### ZnSn5O6 (Pmm2): adjusting the strain along [010] under uniaxial stress to set the transverse strain

The question is at which strain along [010] under uniaxial stress the transverse strain of ZnSn5O6 (Pmm2) reaches 0.534 %, within 0.090 %. I answered it with r2SCAN+D3(BJ) calculations in VASP. Only -2, -1, +1 and +2 % are available as settings for the runs.

The first run, at +1 %, gives −0.447 %. So far the value is too low. The next setting follows from the fact that a crystal that is stretched in one direction usually shrinks across it, which points to −2 %. Its result is 0.992 %. A straight line through the last two runs reaches the target at about −1.0 %. The nearest available setting is −1 %, which gives 0.494 %. That result is within the tolerance of the target, which ends the search.